In this example we want to find the pressure at which the minimum direct gap of Li2Te (antifluorite) comes to 3.782 eV, within 0.010 eV. We answer this with calculations using r2SCAN in GPAW. Only 0, 0.5, 1 and 1.5 GPa are available as settings for the runs, and any answer must be chosen from among them.

A first run at 0.5 GPa gives us 3.859 eV. So far the result is too high. With only one point we do not know which way the setting should move, so a second run at 1.5 GPa follows, giving 3.999 eV. If we draw a straight line through the two most recent results, it meets the target near -0.05 GPa. We therefore run at 0 GPa, the closest available setting, and get 3.784 eV. This is close enough to 3.782 eV to count as a match, so no further runs are needed. In total we made three runs.

For reference, here are all of these runs again, in the order they were made.

```
pressure (GPa)  minimum direct gap (eV)
0.5                               3.859
1.5                               3.999
0                                 3.784
```